For ReMoTe4 (P-6m2), find the pressure at which the density comes to 10.00 g/cm³ within 0.04 g/cm³. Each run is a calculation with PBE+D3(BJ) in GPAW 26.7.0. Runs can be done only at 0, 1.5, 3 and 4.5 GPa.

To begin, 0 GPa is tried, giving 9.14 g/cm³. Known from physics: pressure raises the density. With the current value too low, the search moves to 1.5 GPa and obtains 9.49 g/cm³. From the last two runs, a linear estimate gives about 3.7 GPa. Of the settings available, 3 GPa is nearest: 9.77 g/cm³. The straight line through the last two points meets the target near 4.2 GPa. Next, then, is 4.5 GPa, with 10.01 g/cm³. This is within the tolerance, so the search ends here.

Each run mentioned above appears in the following table, in the order it was made.

| pressure (GPa) | density (g/cm³) |
|---|---|
| 0 | 9.14 |
| 1.5 | 9.49 |
| 3 | 9.77 |
| 4.5 | 10.01 |